Among 10 crystals that contain silver, one with an elastic constant C12 of 71 GPa is sought. The tolerance is 3 GPa. Calculations use PET-OMAD-S in UPET and cover one candidate per run. The formation energy of each candidate is known from earlier calculations. The values are listed below.

| candidate | structure | formation energy (eV/atom) |
|---|---|---|
| KYAg10 | P6/mmm | -0.02 |
| NaAg4Sb2 | R-3m | -0.08 |
| Cu2AgAuSn2 | I4mm | -0.05 |
| ZnAg2GeTe4 | I-4 | -0.11 |
| AgIr3 | P4/mmm | 0.18 |
| Ag3Au | Cu3Au type | -0.04 |
| ZrCuAgHgS4 | I-4 | -0.62 |
| Cu2AgSn | P-6m2 | 0.18 |
| Al3Ag | I4/mmm | 0.03 |
| TlCd2AgSe4 | I-42m | -0.35 |

Among crystals that contain silver, a higher formation energy mostly goes with a higher elastic constant C12. Earlier results show this. The search uses it as a guide.

1. Run 1: ZnAg2GeTe4. Result: 40 GPa.
2. Since the value is too low, AgIr3 follows. Its formation energy of 0.18 eV/atom is higher. The calculation gives 127 GPa.
3. The last two results define a straight line. It reaches the target near a formation energy of -0.01 eV/atom. KYAg10 is the nearest candidate left, at -0.02 eV/atom. It gives 55 GPa.
4. By a straight line through the last two points, the target needs a formation energy of about 0.02 eV/atom. Of the remaining crystals, Al3Ag is closest with 0.03 eV/atom. It yields 69 GPa.

This crystal is the one sought. The search ends after four runs.